Using PBE in VASP, candidates from 15 crystals of two elements are calculated one after another until one has a volume per atom of 76.18 Å³, within 1.00 Å³. The mean atomic mass of each candidate is already known:

| candidate | structure | mean atomic mass (u) |
|---|---|---|
| NaLi2 | CdI2 type | 12 |
| Ni3F | I4/mmm | 49 |
| BeSe2 | P6/mmm | 56 |
| CoBr4 | I4/mmm | 76 |
| PC | rock salt | 21 |
| Cs3Sc | Im-3m | 111 |
| CdS4 | P4/mmm | 48 |
| Be2Se | P1 | 32 |
| RbRu2 | P6/mmm | 96 |
| In3As | I4/mmm | 105 |
| Mg3Re2 | Pm-3m | 89 |
| Al3H | P4/mmm | 20 |
| NaH4 | Cmmm | 5 |
| Mg5Se | I4/mmm | 33 |
| B3C | Fm-3m | 11 |

Earlier results for crystals of two elements show that those with a higher mean atomic mass mostly have a larger volume per atom. This guides the choice here. The search starts with Mg3Re2, which gives 22.65 Å³. Too low. Next comes In3As, with a higher mean atomic mass of 105 u, giving 25.80 Å³. Too low, so next is Cs3Sc, with its higher mean atomic mass (111 u). It comes out at 76.43 Å³. That matches the target of 76.18 Å³, so this is the crystal sought. The search ends after three runs.